# Tuning the mean nearest-neighbour distance of FeF2 (rutile) by pressure

This search concerned the pressure needed for FeF2 (rutile) to reach a mean nearest-neighbour distance of 1.9690 Å, within 0.0030 Å. The mean nearest-neighbour distance was calculated with PBE, using the unnamed code. Runs were possible at 0, 5, 10 and 15 GPa and at no intermediate or further settings.

The first run, at 0 GPa, gave 1.9948 Å. At this stage the result was too high. It is known that pressure usually brings the atoms closer together, so the search moved to 5 GPa. There the value was 1.9686 Å. This met the target within the tolerance, which concluded the search.